The search covers 9 crystals of space group P6_3/mmc. The goal is a transverse speed of sound of 6.5 km/s within 0.1 km/s, calculated for each candidate in turn with PBEsol in Quantum ESPRESSO.

You start from the known mean atomic masses of the candidates, listed below.

| candidate | mean atomic mass (u) |
|---|---|
| YScO3 | 36.37 |
| CuScO2 | 35.12 |
| ScAl3C3 | 23.13 |
| ScOs2 | 141.81 |
| Na3Sb | 47.68 |
| GaCuO2 | 41.32 |
| AlCuO2 | 30.63 |
| InCuO2 | 52.59 |
| KNbS2 | 49.03 |

For crystals of space group P6_3/mmc, previous calculations show that mean atomic mass and transverse speed of sound mostly move in opposite directions. A higher mean atomic mass thus points to a lower transverse speed of sound, and we choose accordingly.

First you compute Na3Sb and get 2.2 km/s. Since the value falls short of the target, ScAl3C3 comes next, with a lower mean atomic mass of 23.13 u. It gives 6.5 km/s. That matches the target of 6.5 km/s, and the search ends after two runs.